Target: an in-plane stress of 3.995 GPa for Ba2HfTiO6 (P4mm), within 0.900 GPa. Setting varied: biaxial strain in the (001) plane. Method: PBEsol in VASP 6.6.1. Keep in mind that the calculations are available at -2.4, -1.2, +1.2 and +2.4 % and at no other settings.

The first run, at −1.2 %, gives −4.510 GPa.
At this point the result is too low. It is known that more stretching needs more tensile stress. Following that, the next run uses +1.2 %, and the value there is 4.057 GPa.
This falls inside the tolerance, so no further runs are needed. In total the search took two runs.